## Finding a crystal with a set ionisation energy among films with (001) faces

Target: an ionisation energy of 4.7 eV, within 0.1 eV. Candidates: 13 films with (001) faces. Each is calculated in turn with PBEsol in VASP. The mean nearest-neighbour distance of each candidate is known from earlier calculations. The values are listed below.

```json
[
  {"candidate": "HfO2(001)", "crystal structure": "Pbca", "film": "15.1 Å", "mean nearest-neighbour distance (Å)": 2.0502},
  {"candidate": "RuSe2(001)", "crystal structure": "Pa-3", "film": "12.0 Å", "mean nearest-neighbour distance (Å)": 2.4051},
  {"candidate": "Sc3Al2N5(001)", "crystal structure": "–", "film": "11 Å, Al at the surface", "mean nearest-neighbour distance (Å)": 2.0992},
  {"candidate": "MgZnO2(001)", "crystal structure": "–", "film": "12 Å, Zn at the surface", "mean nearest-neighbour distance (Å)": 2.0667},
  {"candidate": "BaCeO3(001)", "crystal structure": "Pnma", "film": "12.4 Å", "mean nearest-neighbour distance (Å)": 2.2744},
  {"candidate": "Na2SO4(001)", "crystal structure": "Fddd", "film": "9.3 Å", "mean nearest-neighbour distance (Å)": 1.7275},
  {"candidate": "Hf3SnO8(001)", "crystal structure": "Immm", "film": "6.8 Å", "mean nearest-neighbour distance (Å)": 1.9792},
  {"candidate": "RuSbTe(001)", "crystal structure": "P2_1/c", "film": "6.1 Å", "mean nearest-neighbour distance (Å)": 2.5295},
  {"candidate": "Ag2CO3(001)", "crystal structure": "P2_1/m", "film": "9.8 Å", "mean nearest-neighbour distance (Å)": 1.5640},
  {"candidate": "LiAlO2(001)", "crystal structure": "P4_12_12", "film": "14.1 Å", "mean nearest-neighbour distance (Å)": 1.7787},
  {"candidate": "SiGeO4(001)", "crystal structure": "P2_1", "film": "21.1 Å", "mean nearest-neighbour distance (Å)": 1.6528},
  {"candidate": "YN(001)", "crystal structure": "–", "film": "15 Å, Y at the surface", "mean nearest-neighbour distance (Å)": 2.3618},
  {"candidate": "SiO2(001)", "crystal structure": "C2/c", "film": "10.3 Å", "mean nearest-neighbour distance (Å)": 1.5864}
]
```

Guide for the search: earlier results for films with (001) faces. In these, the ionisation energy is mostly lower where the mean nearest-neighbour distance is larger.

The first candidate is SiGeO4(001). Its ionisation energy comes out as 8.1 eV. The last result is too high. A crystal with a larger mean nearest-neighbour distance is next. This is RuSe2(001), with a mean nearest-neighbour distance of 2.4051 Å. It gives 5.0 eV. A straight line through the last two results puts the target at a mean nearest-neighbour distance of about 2.4779 Å. Among those left, RuSbTe(001) comes nearest, at 2.5295 Å. It gives 4.7 eV. This crystal matches the target of 4.7 eV. The search is complete after three runs.